One candidate at a time, r2SCAN calculations in VASP 6.6.1 give the maximum gap near the Fermi level of 9 point defects in crystals that contain germanium, until one reaches 1.66 eV within 0.08 eV.

The candidates and their changes in volume per atom, as found in earlier calculations, are these:

```
candidate,crystal structure,defect,change in volume (%)
SiGe2,I-4m2,"Bi-doped, cell of 30 atoms",2.540
SiGe3,C2/m,4.17% Al,0.210
Si5Ge6Sn,P3m1,"B-doped, cell of 48 atoms",-1.772
Si4Ge3,Cm,6.25% P,-0.473
Si3Ge3N8,R3,"C-doped, cell of 28 atoms",1.255
SiGe5N8,Pm,"C-doped, cell of 28 atoms",1.329
MgZnGeO4,C2/m,12.5% N,0.986
SiGeSn2O8,Cmmm,"In-doped, cell of 24 atoms",1.525
Si2GeSnO8,P1,"Al-doped, cell of 24 atoms",3.009
```

Previous work on point defects in crystals that contain germanium shows that their changes in volume per atom and maximum gaps near the Fermi level mostly increase together, which guides the selection.

First comes In-doped SiGeSn2O8, whose maximum gap near the Fermi level is 2.34 eV.

The last value is too high. A smaller change in volume per atom points to SiGe3 with 4.17% Al, at 0.210 %, which gives 0.46 eV.

The last two results, joined by a straight line, reach the target at a change in volume per atom of about 1.049 %. Next comes MgZnGeO4 with 12.5% N, the closest left at 0.986 %, which gives 1.61 eV.

This crystal is therefore the one sought, and the search ends after three runs.